Biaxial strain in its plane and the film height of Sb2Te3 (single layer)

At which biaxial strain in its plane does the film height of Sb2Te3 (single layer) reach 7.47 Å, within 0.02 Å? We answer this with PBEsol calculations in VASP. The calculations can be run at -3, -1.5, 0, +1.5 and +3 % and at no other settings.

A first run at 0 % yields 7.34 Å.
This falls short of the target. A run at +1.5 % is needed to see which way to go, and it yields 7.23 Å.
A straight line through the two latest runs hits the target near −1.8 %, so the next run is at −1.5 %. It gives 7.46 Å.
With this result inside the tolerance, the search is complete.